Take 9 crystals of space group R-3m that contain carbon. We look for a transverse speed of sound of 2.56 km/s, with a tolerance of 0.09 km/s. We calculate one crystal after another with MACE-MPA-0 in MACE. The table below lists the volume per atom for each candidate. These values come from earlier calculations.

| candidate | volume per atom (Å³) |
|---|---|
| Ti2CO | 10.11 |
| TiV2C2 | 10.66 |
| Hf2Ti2C3N | 11.32 |
| Zr5Al2C3 | 16.48 |
| HfNb4C5 | 11.61 |
| Ta8C5 | 13.00 |
| Hf5As4C | 18.10 |
| Zr4HfCN4 | 12.28 |
| K2SrC2O6 | 15.68 |

Earlier results for crystals of space group R-3m that contain carbon show a trend. Those with a larger volume per atom mostly have a lower transverse speed of sound. We use this to guide the choice. We calculate Zr4HfCN4 first and get 4.23 km/s. That is too high. So we want a crystal whose volume per atom is larger. We take Zr5Al2C3, with a volume per atom of 16.48 Å³. It gives 4.24 km/s. That is a step back. Zr5Al2C3 moved away from the target, against the trend. So the volume per atom alone does not decide it. Because the last result is too high, Hf5As4C is chosen next for its larger volume per atom, 18.10 Å³. It yields 2.58 km/s. This is close enough to 2.56 km/s. So this crystal is the one we wanted.